**A screen of crystals of two elements for a chosen volume per atom**

Among 9 crystals of two elements, we look for a volume per atom of 23.3 Å³, give or take 0.5 Å³. The candidates are calculated one after another using RPBE in GPAW 26.7.0.

Below, each candidate is listed with its mean atomic mass, which we already know.

| candidate | structure | mean atomic mass (u) |
|---|---|---|
| NbRh | P4/mmm | 97.91 |
| NbB2 | P6/mmm | 38.18 |
| ZnSe | zinc blende | 72.18 |
| AlO | CsCl type | 21.49 |
| SnS | CsCl type | 75.38 |
| SiC | P6_3mc | 20.05 |
| GaP | zinc blende | 50.35 |
| SiC | wurtzite | 20.05 |
| RhO2 | fluorite | 44.97 |

In earlier results for crystals of two elements, mean atomic mass and volume per atom mostly rise together: a higher mean atomic mass tends to mean a larger volume per atom. For SiC (wurtzite), the first candidate, we obtain 10.7 Å³. That is too low, so the next candidate should have a higher mean atomic mass: SnS, with 75.38 u. It gives 23.1 Å³. This is close enough, so the search ends with this crystal after two runs.